Among 10 crystals that contain gallium, one with a band gap of 0.520 eV, within 0.050 eV, is sought. Candidates are calculated one at a time with LDA in GPAW 26.7.0. The geometries come from an earlier relaxation with r2SCAN. Each candidate's mean atomic mass, known beforehand, is given below.

```
candidate    structure  mean atomic mass (u)
GaCuHg2Se4         I-4                 106.3
ZnGa2SnN4           Pm                  47.4
Ga6Sb4AsP           Cm                  84.3
AlGa3InBP6          P1                  45.6
Al2GaIn3N6        P3m1                  46.0
GaPO4              I-4                  27.4
BaGa2Te4          Cccm                 112.5
GaInSbAs            Pm                  95.3
Zr10AlGaPb6      P-31m                 125.1
GaInP2             R3m                  61.6
```

Earlier results for crystals that contain gallium show that those with a higher mean atomic mass mostly have a smaller band gap. The choice of candidate follows this rule.

1. The calculation for GaPO4, taken first, yields 4.774 eV.
2. Since the result lies above the target, the next candidate should have a higher mean atomic mass. The choice is Zr10AlGaPb6 (125.1 u), giving 0.000 eV.
3. A straight line through the two latest results suggests a mean atomic mass near 114.5 u. The remaining crystal closest to it is BaGa2Te4 (112.5 u), with a result of 0.543 eV.

This crystal is therefore the one sought, found after three runs.